**Finding the biaxial strain in the (001) plane that gives NbWO4 (Cmmm) a chosen volume per atom**

This section describes how I searched for the biaxial strain in the (001) plane at which the volume per atom of NbWO4 (Cmmm) equals 11.58 Å³ within 0.04 Å³, with calculations at the PET-MAD-S 1.6 level in UPET. Only 0, +1.5, +3 and +4.5 % can be used as settings.

The first run, at +3 %, gives 11.86 Å³. At this point the result was too high. It is known that stretching a crystal usually gives it more volume, so the next run used 0 % and gave 11.36 Å³. A straight line through the last two runs reaches the target at about +1.3 %. The nearest available setting is +1.5 %, which gives 11.59 Å³. This falls within the tolerance, which ends the search after three runs.